**Finding the share of Pb replaced by Sn that gives CsPbBr3 (cubic perovskite) a chosen lattice parameter a**

The aim is to find the share of Pb replaced by Sn at which CsPbBr3 (cubic perovskite) has a lattice parameter a of 5.79 Å, within 0.01 Å. The runs were made with PBEsol in GPAW. Only the settings 0, 33.3, 66.7 and 100 % are available for runs.

The first run, at 100 %, gives 5.76 Å. The search began at the edge of the available settings, where the result came out too low. This leaves one direction open, and the run with 33.3 % gives 5.83 Å. A straight line through the last two runs reaches the target at about 71 %. The nearest available setting is 66.7 %, which gives 5.79 Å. This is within the tolerance of the target, so the search ends after three runs.

The following table records each of these runs in sequence, from the first to the last.

```
share replaced (%)  a (Å)
100                  5.76
33.3                 5.83
66.7                 5.79
```